## Selection of films with (111) faces by electron affinity

The objective is to find, among 11 films with (111) faces, a crystal whose electron affinity is 1.503 eV within 0.100 eV. Each candidate is calculated separately with PBEsol in VASP.

Earlier calculations provide the band gap for each candidate. These values are given in the following table.

```
candidate      crystal structure                               film  band gap (eV)
Rb2TiCl6(111)              Fm-3m                             11.4 Å            2.2
Si(111)                  diamond                   18.9 Å, H-capped            0.7
SrF2(111)               fluorite                              6.7 Å            6.4
SnF2(111)               fluorite                             10.0 Å            3.0
Cu2O(111)                  Pn-3m                             12.2 Å            0.5
Ge4Br(111)                     –  13 Å, H-capped, Br at the surface            0.2
Na2Te(111)          antifluorite                              8.4 Å            2.2
Cs2TeI6(111)               Fm-3m                              6.7 Å            1.7
Li2O(111)           antifluorite                             10.6 Å            3.0
Na3LiO2(111)                   –            13 Å, Li at the surface            2.1
Mg2OsH6(111)               Fm-3m                              3.8 Å            3.8
```

Within films with (111) faces, earlier results show a smaller electron affinity for most of those with a larger band gap. This serves as a guide in choosing among the candidates.

1. For Na3LiO2(111), the first candidate, the calculated electron affinity is 2.154 eV.
2. The result lies above the target, so SnF2(111) is taken next because of its larger band gap of 3.0 eV. It gives 2.704 eV.
3. The result for SnF2(111) moved away from the target, contrary to the rule of thumb. This indicates that the band gap is not the sole factor. The search continues. To lower the result, the next crystal has a larger band gap: Mg2OsH6(111), at 3.8 eV. Its calculation gives 1.523 eV.

This is the crystal in question, and no further candidates are examined.